**Screening crystals that contain indium by transverse speed of sound**

This search goes through 9 crystals that contain indium looking for a transverse speed of sound of 1.82 km/s (tolerance 0.06 km/s). Each candidate is calculated on its own, using PBEsol in GPAW 26.7.0.

Earlier calculations give the volume per atom for all candidates, collected in this table.

```
candidate            volume per atom (Å³)
ZnIn2S4 (P-42m)                     23.28
InCdBiTe (R3m)                      35.80
ScInN2 (Pmmn)                       11.82
In3AuP2Te2 (P-4m2)                  28.75
AlGaIn2SeS3 (Pm)                    21.88
GaIn4Sb5 (Imm2)                     33.07
In3AgAs2Te2 (P-4m2)                 30.36
ZrInFeCo (F-43m)                    14.69
AlInO3 (Cc)                         15.05
```

For crystals that contain indium, past results show volume per atom and transverse speed of sound mostly moving in opposite directions: a larger volume per atom, a lower transverse speed of sound. That steers the search.

Run 1 is ZnIn2S4, and the transverse speed of sound comes out as 2.31 km/s.

Too high, so we chose In3AuP2Te2, with a larger volume per atom of 28.75 Å³. It gives 1.83 km/s.

This one fits 1.82 km/s within the tolerance, so the search ends here after two runs.